### Tuning the lattice parameter a of VW4Si10 (I4/mmm) by pressure

At which pressure does the lattice parameter a of VW4Si10 (I4/mmm) reach 3.1882 Å, within 0.0020 Å? PBE calculations in Quantum ESPRESSO answer this. The answer is limited to the computed settings, which are 0, 2, 4, 6 and 8 GPa.

The search begins at 0 GPa with a result of 3.2103 Å.

So far the value is too high. It is known that pressure usually shortens the lattice parameters. Accordingly 4 GPa is tried next and yields 3.1891 Å. With 3.1891 Å at 4 GPa, the result is within tolerance, and the search ends after two runs.